Picking one of the crystals that contain zirconium to match a maximum zone-centre phonon frequency without LO shift

The aim is to find, among 11 crystals that contain zirconium, one with a maximum zone-centre phonon frequency without LO shift of 435.8 cm⁻¹ (tolerance 20.0 cm⁻¹). Each candidate is calculated in turn with LDA in CP2K 2026.2.

Known volumes per atom from earlier calculations, per candidate:

```
candidate  structure  volume per atom (Å³)
ZrTiS4          P3m1                 19.63
ZrPCl           P3m1                 21.99
ZrCo2Si2      I4/mmm                 12.82
ZrSnSe4         P2/m                 24.45
ZrSnSe2S2         Pm                 23.29
ZrMoS4         P-6m2                 18.72
ZrTiSn2O6       P4mm                 12.95
ZrSnS4          P2/m                 21.24
ZrTi2N          Cmmm                 14.31
ZrGeTe        P4/nmm                 20.82
ZrSiTe        P4/nmm                 20.48
```

For crystals that contain zirconium, previous results show a trend: larger volume per atom, mostly lower maximum zone-centre phonon frequency without LO shift. The choice of candidates follows it. The calculated maximum zone-centre phonon frequency without LO shift of ZrSnS4, the first candidate, is 335.5 cm⁻¹. Too low. Moving to a smaller volume per atom, I ran ZrMoS4 (volume per atom 18.72 Å³) and got 427.8 cm⁻¹. This crystal meets the target within the tolerance. Total: two runs.